Searching crystals that contain lithium for a given band gap

The search covers 12 crystals that contain lithium. Target: a band gap of 3.345 eV, within 0.200 eV. Each candidate is calculated in turn, with PBE in VASP. The table lists the mean nearest-neighbour distance for each candidate. The values come from earlier calculations.

\begin{tabular}{lr}
\hline
candidate & mean nearest-neighbour distance (Å) \\
\hline
LiInSnSb2 (P-4m2) & 2.997 \\
LiTaO3 (R-3c) & 1.990 \\
LiHg3 (P6\_3/mmc) & 3.021 \\
Li3Cd (Cu3Au type) & 2.970 \\
Li6MgO4 (P6\_3mc) & 1.912 \\
Li2Pt (P6\_3/mmc) & 2.512 \\
Li2ScTaS4 (P2/m) & 2.543 \\
Li4SO (P4/mmm) & 2.193 \\
LiI (wurtzite) & 2.788 \\
KLi2AuO2 (I4mm) & 2.124 \\
LiGeBO4 (I-4) & 1.603 \\
Li3CuF6 (P2\_1/c) & 1.936 \\
\hline
\end{tabular}

Earlier results for crystals that contain lithium show a trend. Those with a larger mean nearest-neighbour distance mostly have a smaller band gap. This guides the choice.

Candidate one is LiHg3. Result: 0.000 eV. The value lies below the target. A candidate with a smaller mean nearest-neighbour distance is needed. Li4SO, at 2.193 Å, gives 2.779 eV. By a linear estimate, the target lies near a mean nearest-neighbour distance of 2.024 Å. The next candidate is LiTaO3 (1.990 Å), the closest left. It gives 3.205 eV. This is the crystal sought. The search ends after three runs.